The task is to locate the biaxial strain in the (0001) plane for which the density of SnS2 (CdI2 type) equals 4.613 g/cm³, with a tolerance of 0.004 g/cm³. All runs use LDA in VASP 6.6.1. Calculations are available only at -1, -0.5, 0, +0.5 and +1 %, so the question can be answered only for these settings.

The first run, at 0 %, gives 4.653 g/cm³.

It is known that stretching a crystal usually lowers its density. With the current value too high, the search therefore continues at +1 %, where the result is 4.614 g/cm³.

That value is acceptable, and the search is complete.